**Finding the biaxial strain in the (0001) plane at which GaBSbAs (R3m) has the desired minimum direct gap**

The aim is to find the biaxial strain in the (0001) plane at which the minimum direct gap of GaBSbAs (R3m) comes to 0.796 eV, within 0.020 eV. Calculations with SCAN in GPAW 26.7.0 are used for this. Structural relaxation had been carried out earlier with r2SCAN, not with the method of these calculations. Only the settings 0, +0.8, +1.6 and +2.4 % are available for runs.

A first run is made at 0 %. It gives 1.022 eV. The first value, obtained at the extreme setting, exceeds the target. Only one side is left open, and the next run, with +0.8 %, gives 0.915 eV. From a straight line through the last two points, about +1.69 % is expected to meet the target. The nearest setting is +1.6 %, and it gives 0.810 eV. This agrees with the target of 0.796 eV within the tolerance. The search stops.